Target density of WMo7 (P2/m): search over biaxial strain in the (100) plane

Sought: the biaxial strain in the (100) plane that gives WMo7 (P2/m) a density of 11.39 g/cm³, within 0.01 g/cm³. All runs were made with MACE-MPA-0 in MACE. No settings other than -0.8, 0, +0.8 and +1.6 % were considered in the calculations.

At 0 %, the first run yields 11.31 g/cm³.

The next run used −0.8 %, which gave 11.38 g/cm³. This setting was chosen on the side indicated by physics, since stretching a crystal usually lowers its density and the preceding value was too low.

The target 11.39 g/cm³ is thereby reached within the tolerance, and no further runs were made.